**Locating a crystal with a chosen electron affinity among films that contain silver**

We look for a crystal among 13 films that contain silver whose electron affinity is 4.9 eV, to within 0.1 eV. Each candidate is calculated separately with PBE, using VASP.

Previous calculations provide the band gap of all candidates, and we summarise them in the table that follows.

| candidate | crystal structure | film | band gap (eV) |
|---|---|---|---|
| AgP2(001) | P2_1/c | 18.1 Å | 0.25 |
| Ag2S(100) | Cmcm | 4.6 Å | 2.23 |
| LaAgO2(11-20) | P6_3/mmc | 7.7 Å | 2.45 |
| AlGaAg2O4(11-20) | P-3m1 | 7.4 Å | 1.01 |
| AlAgSeS(010) | Cc | 8.3 Å | 1.77 |
| Ag2BrCl(11-20) | R-3m | 8.1 Å | 1.15 |
| Ag3BrCl2(100) | Immm | 4.0 Å | 2.04 |
| LiAg3Cl4(100) | C2/m | 6.4 Å | 2.05 |
| NaAgBrCl(11-20) | R3m | 4.1 Å | 3.09 |
| BaAg2SnSe4(010) | I222 | 11.6 Å | 1.09 |
| Cu3AgO2(0001) | – | 12 Å, O at the surface | 0.82 |
| AgBiO2(110) | Pmc2_1 | 10.6 Å | 1.58 |
| BaMgAg2O4(001) | – | 9 Å, Mg at the surface | 0.55 |

For films that contain silver, earlier results indicate that the electron affinity is mostly smaller when the band gap is larger. The next candidate is chosen with this in mind.

We begin with Ag3BrCl2(100). Result: 3.9 eV. That is too low, so a crystal with a smaller band gap is next: BaAg2SnSe4(010), with a band gap of 1.09 eV. It gives 4.2 eV. Too low. The next candidate should have a smaller band gap, so we take AgP2(001), whose band gap is 0.25 eV. Result: 4.9 eV. This crystal is therefore the one we were looking for, and the search ends after three runs.